Target: an effective hole mass of 0.7 mₑ, within 0.1 mₑ. Candidates: 11 crystals of space group I-42m. Method: PBE in VASP, one candidate per run. Earlier calculations give the minimum direct gap of each candidate:

\begin{tabular}{lr}
\hline
candidate & minimum direct gap (eV) \\
\hline
Si7Ge & 0.705 \\
Hf3TiO8 & 3.482 \\
SrZrAl2O6 & 2.845 \\
Li3PTe4 & 1.029 \\
Ga4As3P & 0.496 \\
CaZrAl2O6 & 2.751 \\
Li3PS4 & 2.796 \\
ZnIn2Se4 & 0.827 \\
SrLi2SnS4 & 2.473 \\
BaZrAl2O6 & 3.006 \\
KNa2PS4 & 2.640 \\
\hline
\end{tabular}

For crystals of space group I-42m, minimum direct gap and effective hole mass mostly rise together in earlier results. A larger minimum direct gap therefore suggests a larger effective hole mass. A first calculation, for KNa2PS4, gives 1.7 mₑ. Too high, so a crystal with a smaller minimum direct gap is tried: Si7Ge, at 0.705 eV, which gives 0.2 mₑ. Linear estimate: a minimum direct gap of about 1.350 eV. Nearest remaining candidate: Li3PTe4, at 1.029 eV. Result: 0.7 mₑ. This is the crystal sought. In total, three runs were made.